Using PBEsol in GPAW with local orbitals, we went through 8 crystals that contain tellurium one candidate at a time, looking for one with a band gap of 0.467 eV, within 0.020 eV. We used structures that had previously been relaxed with rev-vdW-DF2. For guidance we list the known mean atomic mass of each candidate:

| candidate | structure | mean atomic mass (u) |
|---|---|---|
| Mo4Te7Se | P3m1 | 113.00 |
| Sn4Te7Se | P3m1 | 120.58 |
| Sn4TeSe2S | Pm | 99.06 |
| W4Te7Se | P3m1 | 142.29 |
| Ge2BiSb3Te8 | Cm | 124.31 |
| Pb4TeSe2S | Pm | 143.30 |
| Ge4TeSe2S | Pm | 76.02 |
| Re4Te7Se | P3m1 | 143.08 |

Earlier results for crystals that contain tellurium show that those with a higher mean atomic mass mostly have a smaller band gap, and we use this to guide the choice among them.

The search starts with Re4Te7Se, which gives 0.000 eV. Since the value is too low, the next candidate should have a lower mean atomic mass. We chose Sn4TeSe2S, with 99.06 u, and found 0.467 eV. This is within the tolerance of the target value, so this crystal is the one we were looking for, found after two runs.